Finding the biaxial strain in the (11-20) plane that gives ZnCdTeSe (P3m1) a chosen volume per atom

Our target is a volume per atom of 27.98 Å³ for ZnCdTeSe (P3m1), within 0.05 Å³. We vary the biaxial strain in the (11-20) plane and calculate each setting with Stillinger-Weber in LAMMPS. Here the calculation accepts only a few settings, namely -1, 0, +1 and +2 %.

Our first setting is +2 %. It gives 28.65 Å³. The last value is too high, and stretching a crystal usually gives it more volume. So we step to +1 %, where the calculation returns 28.32 Å³. A linear estimate from the last two runs points to about 0.0 %. We run at 0 %, the closest setting we have, and get 27.99 Å³. We are now within the tolerance, so no further run is needed. The search takes three runs in total.